### Tuning the strain normal to the plane of Ru (hcp) by biaxial strain in the (0001) plane

We looked for the biaxial strain in the (0001) plane at which the strain normal to the plane of Ru (hcp) comes to 0.25 %, allowing a tolerance of 0.05 %. Each run used GFN1-xTB in tblite 0.8.0. Calculations are available only at the following settings: -1, -0.5, +0.5 and +1 %.

Starting from +0.5 %, the first result is -0.22 %. The value so far is too low. Since a crystal that is stretched in a plane usually gets thinner across it, the next setting to try is -0.5 %, which gives 0.23 %. The search is finished: the result lies within the tolerance, reached in two runs.